The aim is to find the strain along [100] under uniaxial stress at which TiNbAl12W2 (Pmmm) has a volume per atom of 15.206 Å³, to within 0.004 Å³. The runs use PET-OMAD-S in UPET. The settings available for the runs are 0, +0.5, +1 and +1.5 %, and no others.

The search opens with a run at +1.5 %, which gives 15.259 Å³. The current value is too high. From physics, stretching a crystal usually gives it more volume. That points us to +1 %, and the run gives 15.235 Å³. Following a straight line through the two latest results, the target should lie near +0.40 %. The run at +0.5 %, the nearest setting, gives 15.207 Å³. This is within the tolerance, so the search ends here.